Target: a minimum direct gap of 4.349 eV for MgSe (rock salt), within 0.010 eV. The setting varied is strain along [111] under uniaxial stress, and the minimum direct gap is calculated with GLLB-SC using GPAW. Before these calculations, all structures were relaxed using r2SCAN. Only the following settings can be checked: -3, -2, -1 and 0 %.

A first calculation at 0 % returns 4.621 eV. The first run used the setting at one end of the range, and its value came out too high. Only settings on one side remain, so −2 % is next. It gives 4.442 eV. From the last two points, a linear estimate places the target at about −3.0 %. The run at −3 %, the closest setting, returns 4.345 eV. Since this is within tolerance, the search ends after three runs.

Each run discussed so far appears in the following table, listed in the order it was made.

```
strain (%)  minimum direct gap (eV)
0                             4.621
−2                            4.442
−3                            4.345
```